The task is to find the strain along [100] under uniaxial stress at which ZrTiN2 (C2/m) has a mean nearest-neighbour distance of 2.145 Å, to within 0.001 Å. I use PBEsol in VASP 6.6.1 for the runs. Only the following settings can be used for a run: -4.5, -3, -1.5 and 0 %.

My first run is at 0 % and gives 2.148 Å.
At this point the result was too high. It is known that stretching a crystal usually moves its atoms apart, so the next run used −1.5 % and gave 2.145 Å.
This result is close enough to the target of 2.145 Å, and I end the search after two runs.